### Dependence of the volume per atom of BiFeO3 (R3c) on pressure

The aim is to find the pressure at which the volume per atom of BiFeO3 (R3c) reaches 12.21 Å³, within 0.09 Å³. Calculations with PBE in VASP are used to answer this. Runs can be carried out at 0, 5, 10, 15 and 20 GPa, and at no other settings.

The search begins at 0 GPa, where the result is 12.77 Å³. As the result is too high and pressure lowers the volume per atom, the search moves to 10 GPa. That run gives 11.74 Å³.

The last two runs, joined by a straight line, point to roughly 5.4 GPa. Since 5 GPa is the nearest setting available, it is calculated next and gives 12.19 Å³. The target is reached at 5 GPa, which gives 12.19 Å³. In total, three runs were made.